## Search over biaxial strain in the (001) plane for a target density in MnFeNi4Pd2 (P4/mmm)

At which biaxial strain in the (001) plane does MnFeNi4Pd2 (P4/mmm) reach a density of 9.697 g/cm³, to within 0.008 g/cm³? This is settled by PBEsol calculations run in VASP. Runs can be done at -0.5, 0, +0.5 and +1 % only.

Run 1, at +0.5 %, comes out at 9.672 g/cm³.

Result too low at this point. It is known that stretching a crystal usually lowers its density. Following that, 0 % was tried and gave 9.714 g/cm³.

Closing this search with no hit. Best result is 9.714 g/cm³ from 0 %. The target, 9.697 g/cm³, falls between the results for the adjacent settings 0 % and +0.5 %, and a straight line between them would reach it near +0.20 %.